## Picking a crystal from crystals that contain tin by its effective electron mass

The task is to pick out, among 14 crystals that contain tin, one with an effective electron mass of 0.46 mₑ, within 0.03 mₑ. Each candidate is calculated in turn with PBE in CP2K 2026.2. For every candidate, the band gap is known from previous calculations, as the following table shows.

<table>
<tr><th>candidate</th><th>band gap (eV)</th></tr>
<tr><td>MgSc2SnO6 (P-6m2)</td><td>1.054</td></tr>
<tr><td>Hf3SnC4 (P-43m)</td><td>0.599</td></tr>
<tr><td>Li2MoSnO6 (R3)</td><td>2.103</td></tr>
<tr><td>BaSnP2O8 (C2/m)</td><td>3.362</td></tr>
<tr><td>HfSn3O8 (C2/m)</td><td>1.387</td></tr>
<tr><td>Y2GeSnO7 (Cm)</td><td>3.273</td></tr>
<tr><td>SiGe2SnO8 (Cmmm)</td><td>1.093</td></tr>
<tr><td>SiGeSn2O8 (Pm)</td><td>1.066</td></tr>
<tr><td>SiSnCO6 (P2)</td><td>2.378</td></tr>
<tr><td>ZrSn2Pb3O9 (Amm2)</td><td>1.872</td></tr>
<tr><td>Ba3Ti2SnO9 (Cm)</td><td>2.496</td></tr>
<tr><td>RbKSn2O3 (R-3m)</td><td>1.288</td></tr>
<tr><td>HfGe2SnO8 (Cm)</td><td>1.995</td></tr>
<tr><td>CaSc2SnO6 (R3)</td><td>3.401</td></tr>
</table>

The choice is guided by a trend seen in earlier results for crystals that contain tin: those with a larger band gap mostly have a larger effective electron mass as well.

The search starts with SiGeSn2O8, which gives 0.21 mₑ. The value lies below the target. A larger band gap is needed, and HfGe2SnO8, with 1.995 eV, gives 0.33 mₑ. Following a straight line through the last two points leads to a band gap of about 3.001 eV. The best match left is Y2GeSnO7, with 3.273 eV, and the calculation returns 0.46 mₑ. The result sits close enough to the target to settle the matter, and the search ends with this crystal after three runs.